The task is to find which of 15 crystals of space group F-43m that contain tin has a mean nearest-neighbour distance of 3.04 Å, within 0.04 Å. The mean nearest-neighbour distance is calculated with PET-MAD-S 1.6 in UPET 0.3.1, one candidate at a time. For every candidate the mean atomic mass is already known, and the table below lists it.

| candidate | mean atomic mass (u) |
|---|---|
| HfTiSnPbO6 | 64.8 |
| Li2CuSn | 49.0 |
| CsRbSnI6 | 122.1 |
| Li2AgSn | 60.1 |
| SnSiO4 | 35.1 |
| AgAu2Sn | 155.1 |
| SrCaZrSnO6 | 43.4 |
| Na2AuSn | 90.4 |
| Na2HgSn | 91.3 |
| LiCdPdSn | 86.1 |
| KAgSnF6 | 42.2 |
| Li2AuSn | 82.4 |
| Cu4AgSn | 80.1 |
| Cu2AgSn | 88.4 |
| LiAlPtSn | 86.9 |

Among crystals of space group F-43m that contain tin, a higher mean atomic mass has mostly gone together with a larger mean nearest-neighbour distance in earlier results, and the search makes use of this.

The search starts with KAgSnF6. Its mean nearest-neighbour distance is 2.15 Å. To bring the value up, we move to a higher mean atomic mass and take CsRbSnI6, at 122.1 u. The calculation gives 3.16 Å. The result lies above the target. We therefore turn to a crystal with a lower mean atomic mass, namely Na2HgSn (91.3 u), and obtain 3.13 Å. Since the value is too high, the next candidate is LiCdPdSn, with a lower mean atomic mass of 86.1 u. Its result is 2.83 Å. Too low. Following the rule of thumb, we choose Na2AuSn, whose mean atomic mass of 90.4 u is higher, and find 3.02 Å. This crystal is therefore the one we were looking for.